We want the pressure at which the lattice parameter c of HfPdSi (Pnma) reaches 7.543 Å, within 0.008 Å. PBE calculations in the unnamed code answer this. Our data set gives results at 0, 5, 10 and 15 GPa only.

At 0 GPa the calculation gives 7.610 Å.

Here pressure usually shortens the lattice parameters. Our result is too high, so 5 GPa is the sensible next step. It yields 7.547 Å. That is close enough to 7.543 Å, and we stop here after two runs.